Biaxial strain in the (100) plane and the mean nearest-neighbour distance of Si3Ge3N8 (Imm2)

Calculations with PBE in VASP 6.6.1 were run to find the biaxial strain in the (100) plane that brings the mean nearest-neighbour distance of Si3Ge3N8 (Imm2) to 1.872 Å, within 0.002 Å. For this search, the permitted settings are 0, +0.75, +1.5 and +2.25 % and no others.

A first run at +1.5 % results in 1.885 Å. It is known that stretching a crystal usually moves its atoms apart. As the current value is too high, the next setting is 0 %, and it gives 1.869 Å.

The results at 0 % and +1.5 % lie on either side of the target. The run at +0.75 % in between yields 1.878 Å. No setting reaches the target. The results for the neighbouring settings 0 % and +0.75 % lie on either side of 1.872 Å, but neither is within the tolerance. Closest is 0 %, at 1.869 Å. A straight line between the two results crosses 1.872 Å at about +0.25 %.

Listed in the following table are all runs, in the order they were made.

```
strain (%)  mean nearest-neighbour distance (Å)
1.5                                       1.885
0                                         1.869
0.75                                      1.878
```